Searching point defects in crystals that contain boron for a target substitution energy

We screened 12 point defects in crystals that contain boron for a substitution energy of 2.5 eV, within 0.1 eV, by calculating one candidate at a time with r2SCAN in the unnamed plane-wave code. Earlier calculations had provided the change in volume per atom for every candidate, as summarised in the following table.

\begin{tabular}{lrrr}
\hline
candidate & crystal structure & defect & change in volume (\%) \\
\hline
GaBO3 & R-3c & Sn-doped, cell of 40 atoms & 4.21 \\
YB4 & P4/mbm & Zr-doped, cell of 40 atoms & -1.07 \\
VB2 & P6/mmm & N-doped, cell of 24 atoms & 0.84 \\
MgB2 & P6/mmm & Sn-doped, cell of 72 atoms & 0.64 \\
Al3B2AsP4 & R3m & Si-doped, cell of 40 atoms & -0.16 \\
ScB2 & P6/mmm & Mo-doped, cell of 54 atoms & -1.31 \\
AlInB2P4 & Amm2 & Sn-doped, cell of 32 atoms & 1.49 \\
BN & wurtzite & Cl-doped, cell of 72 atoms & 2.37 \\
ZrB2 & P6/mmm & O-doped, cell of 24 atoms & 1.88 \\
AlGaInBSb4 & Cm & Si-doped, cell of 32 atoms & 0.06 \\
Th3B2C3 & P2/m & S-doped, cell of 32 atoms & 0.29 \\
ThOs2B2 & Fddd & Zr-doped, cell of 30 atoms & -1.34 \\
\hline
\end{tabular}

Previous results on point defects in crystals that contain boron showed the change in volume per atom and the substitution energy mostly rising together, those with a larger change in volume per atom having a higher substitution energy. This guided the search.

The search started with Cl-doped BN and obtained 13.7 eV.

This result was too high, so a crystal with a smaller change in volume per atom was taken next: Zr-doped ThOs2B2, with -1.34 %, gave 1.2 eV.

The last two results, joined by a straight line, pointed to a change in volume per atom of about -0.95 %. Among those left, Zr-doped YB4 was closest at -1.07 %, and it gave 1.1 eV.

The calculation for Zr-doped YB4 departed from the rule of thumb and moved the result away from the target, showing that more than the change in volume per atom mattered. We continued the search. Since the value fell short of the target, the next candidate was chosen with a larger change in volume per atom. The calculation for Si-doped AlGaInBSb4 (0.06 %) yielded 1.2 eV.

As the result was too low, Sn-doped MgB2 followed, with a larger change in volume per atom of 0.64 %. It gave 2.5 eV.

This crystal was therefore identified as the one sought, and the search ended after five runs.